Which of 11 crystals that contain aluminium has a minimum direct gap of 3.6 eV, within 0.1 eV? We calculate the minimum direct gap for one candidate at a time, with LDA in SIESTA 5.4.2. rVV10 provides the relaxed structures. The calculations here start from them. We already know the mean atomic mass for each candidate:

```
candidate  structure  mean atomic mass (u)
AlB5N6         P-62m                    14
AlBN2             Cm                    16
AlB5P6         P-62m                    22
AlB2N3           R32                    15
AlB3N4          Imm2                    14
AlB5N6         P-6m2                    14
AlBN2           Pmma                    16
AlB5As6        P-62m                    44
AlGaBN3        P-3m1                    25
AlB2N3          C2/m                    15
AlBP2           Amm2                    25
```

Earlier results for crystals that contain aluminium show that those with a higher mean atomic mass mostly have a smaller minimum direct gap. We use this to guide the choice. First we calculate AlB5As6. We get 0.7 eV. Too low. AlB5P6 has a lower mean atomic mass, 22 u. Its result is 0.6 eV. Against expectation, AlB5P6 takes us further from the target. Other factors besides the mean atomic mass matter. We keep searching. We need a higher value, so we move to a lower mean atomic mass. AlB5N6 (P-62m) has 14 u and gives 3.6 eV. This crystal meets the target. No further calculation is needed.